The target is an in-plane stress of -0.8 GPa for Al3SbAs2 (P3m1), with a tolerance of 0.2 GPa. The setting to be varied is the biaxial strain in the (0001) plane. All runs use r2SCAN+D3(BJ) in VASP. The choice of setting is limited. A run can be made at -1, -0.5, +0.5 and +1 % only.

At +0.5 %, the starting point, the value is 0.8 GPa. So far the result is too high. It is known that more stretching needs more tensile stress. The search therefore moves to -1 %. The value there is -1.6 GPa. A straight line through the two latest results suggests about -0.50 %. Since -0.5 % is the nearest setting, we run there. It gives -0.8 GPa. The result is close enough to -0.8 GPa. The search is complete after three runs.

The runs described so far are gathered in the table below, in their original order.

| strain (%) | in-plane stress (GPa) |
|---|---|
| 0.5 | 0.8 |
| -1 | -1.6 |
| -0.5 | -0.8 |